Which of 11 crystals that contain platinum has a density of 15.23 g/cm³, within 0.20 g/cm³? The density is calculated for one candidate at a time with PBE in GPAW 26.7.0. The mean atomic mass of every candidate is already known. The table lists it.

| candidate | structure | mean atomic mass (u) |
|---|---|---|
| Pt3IrSi4 | I4mm | 111 |
| MnFe2Ni8Pt | P4mm | 69 |
| AlCuPt | Ima2 | 95 |
| Pt2IrTe6 | C2/m | 150 |
| PtWSi | Pnma | 136 |
| FeCoPt2 | Pmmm | 126 |
| NiPt2IrSi4 | Pm | 94 |
| Ni3PtSi4 | P4mm | 60 |
| NiCu3PtIr | P3m1 | 106 |
| Pt2SiGe | Pm | 123 |
| PtMo | Pmma | 146 |

Earlier work on crystals that contain platinum shows a common tendency. Those with the higher mean atomic mass mostly also have the higher density. The next candidate is chosen with this in mind. The first candidate is MnFe2Ni8Pt. Its density comes out as 9.84 g/cm³. The value lies below the target. A higher mean atomic mass is called for, and PtWSi, at 136 u, gives 15.28 g/cm³. This lies within the tolerance. This crystal is the one that was sought.